The volume per atom of Ga4InAs5 (I-4) is to be brought to 22.13 Å³, with a tolerance of 0.10 Å³, by varying the share of As replaced by P. All values are obtained from PBEsol calculations in VASP. It is assumed that runs are possible at 0, 20, 60, 80 and 100 % and at no other settings.

A starting value of 21.03 Å³ is obtained at 100 %. At the first setting, which lies at one end of those available, the value is too low. It follows that the next candidate is 60 %. This run gives 22.06 Å³. This is within the tolerance, and the search is ended.